# Steering InAuTe2 (P-6m2) towards a target lattice parameter c through the pressure

Our target is a lattice parameter c of 20.84 Å for InAuTe2 (P-6m2), within 0.05 Å, and the setting to vary is the pressure. Each run is a PBE+D4 calculation in CP2K. Any answer has to come from a short list, since runs are available at 0, 0.5, 1 and 2 GPa and nowhere in between.

The opening run is made at 0.5 GPa and returns 21.18 Å. So far the value is too high. Since pressure usually shortens the lattice parameters, the next setting to try is 2 GPa, which gives 20.50 Å. Drawing a straight line through the two most recent results puts the target near 1.25 GPa. We run at 1 GPa, the closest setting on offer, and get 20.81 Å. This falls within the tolerance of the target, and the search ends after three runs.